We searched among 11 crystals of three elements for one with a minimum direct gap of 3.30 eV, within 0.10 eV, calculating the minimum direct gap with PBEsol in Quantum ESPRESSO 7.5 for one candidate at a time. Earlier calculations provide the formation energy for each candidate, and these values are collected in the following table.

| candidate | formation energy (eV/atom) |
|---|---|
| Rb4TiSe4 (P-43m) | -1.1651 |
| ScAlP2 (P3m1) | -0.6900 |
| Sc3GaN4 (C2/m) | -1.5938 |
| GaCuS2 (I-42d) | -0.6214 |
| Li2ZrF6 (P-31m) | -3.4799 |
| Zr2TiO6 (I4/mmm) | -3.2672 |
| Zr3SiO8 (P-43m) | -3.3603 |
| ZnSnO3 (Amm2) | -1.3476 |
| Mg3HgF8 (C2/m) | -2.9718 |
| NbTlF8 (Amm2) | -2.5707 |
| Ga4As3P (Amm2) | -0.3292 |

Since earlier results for crystals of three elements show that a smaller minimum direct gap is mostly found where the formation energy is higher, the search was directed accordingly.

1. For the first candidate, Ga4As3P, we obtain a minimum direct gap of 0.69 eV.
2. The value falls short of the target, and we therefore selected Sc3GaN4, whose formation energy of -1.5938 eV/atom is lower. Its calculation gives 1.26 eV.
3. As the value lies below the target, the search continued with Mg3HgF8, which has a lower formation energy of -2.9718 eV/atom and gives 3.29 eV.

This crystal is therefore the one sought, and the search ended after three runs.